Using r2SCAN+D3(BJ)-ATM in the unnamed plane-wave code, I searched for the strain along [001] under uniaxial stress at which LaRu4P12 (Im-3) has a mean nearest-neighbour distance of 2.3465 Å, to within 0.0008 Å. The available runs cover -1, -0.5, 0, +0.5 and +1 % and nothing in between.

The run at 0 % comes out at 2.3488 Å. With the value too high, I used what is known from physics: stretching a crystal usually moves its atoms apart. That pointed me to -0.5 %, and the run gave 2.3450 Å. This search has no successful setting. Between the neighbouring settings -0.5 % and 0 % the result passes the target of 2.3465 Å, but neither run lands within the tolerance. I record -0.5 %, at 2.3450 Å, as the closest. A straight line between the two results crosses the target at about -0.30 %.